### Finding the pressure that gives Ti (hcp) a chosen Fermi velocity

Let me now determine at which pressure the Fermi velocity of Ti (hcp) equals 2.708 ×10⁵ m/s to within 0.007 ×10⁵ m/s. I calculate it with PBE, running Quantum ESPRESSO. My calculations are limited to the following settings: 0, 5, 10 and 15 GPa.

Starting at 0 GPa, I find 2.593 ×10⁵ m/s. Since the first run sat at the edge of the range and fell short, I can only move in one direction. I take 5 GPa and obtain 2.656 ×10⁵ m/s.

From a straight line through the two latest points I estimate about 9.1 GPa. So I run at 10 GPa, the nearest setting available, and find 2.703 ×10⁵ m/s. The result lies within the tolerance of the target, so I am done after three runs.